For GaAlN2 (P3m1), the minimum direct gap should be 3.210 eV, within 0.020 eV. Which pressure gives this? LDA calculations in CP2K are used to find out. Relaxation of the structures was done earlier, with PBEsol. The available settings are 0, 3, 6, 9 and 12 GPa, and no others.

At 12 GPa, the first run gives 3.299 eV. The first run sat at an end of the range. Its value was too high. So only the settings on one side are left. We try 6 GPa next and get 3.103 eV.

A straight line through the last two runs reaches the target at about 9.3 GPa. The nearest available setting is 9 GPa. It gives 3.203 eV. This is within the tolerance. The search ends.